A search was undertaken among 10 crystals that contain cadmium for an elastic constant C13 of 33.3 GPa, within 0.4 GPa. Candidates are treated individually, with PBE in VASP.

Earlier calculations give the following values of the volume per atom for the candidates.

| candidate | volume per atom (Å³) |
|---|---|
| Cd2HgTe2S (P3m1) | 32.891 |
| Mg2CdSbCl3 (P4/mmm) | 25.379 |
| Mg2CdAsCl3 (P4/mmm) | 22.872 |
| Zn3Cd2Te3Se2 (R3m) | 29.635 |
| Cd2TeS (R3m) | 30.950 |
| CdAu (WC type) | 19.676 |
| Cd3TeSeS (P3m1) | 30.557 |
| Mg2CdBiCl3 (P4/mmm) | 26.287 |
| Mg2CdPCl3 (P4/mmm) | 21.926 |
| Cs2CdCl2F2 (I4/mmm) | 30.585 |

Within crystals that contain cadmium, earlier results suggest that the elastic constant C13 is mostly lower where the volume per atom is larger. The candidates are chosen with this in mind.

The first candidate is Mg2CdSbCl3, whose elastic constant C13 comes out as 25.7 GPa. The result lies below the target. Accordingly, Mg2CdAsCl3 was selected, whose volume per atom of 22.872 Å³ is smaller. Its calculation yielded 30.4 GPa. Joining the last two results by a straight line gives a volume per atom of about 21.325 Å³ for the target. Among those left, Mg2CdPCl3 (21.926 Å³) is nearest, and its result was 33.3 GPa. This crystal is therefore the one sought, and the search is concluded after three runs.